Finding the strain along [001] under uniaxial stress at which the density of SrTi2PbO6 (Imm2) is 6.455 g/cm³, within 0.010 g/cm³, took several r2SCAN calculations in the unnamed plane-wave code, which I describe below. The settings open to us are -1.5, 0, +1.5 and +3 %, and no other values can be run.

My starting point was 0 %, and the result there was 6.593 g/cm³.
Since the value was too high and stretching a crystal usually lowers its density, the sensible next step was +3 %. It gave 6.456 g/cm³.
Since this lies within the tolerance, the search was complete after two runs.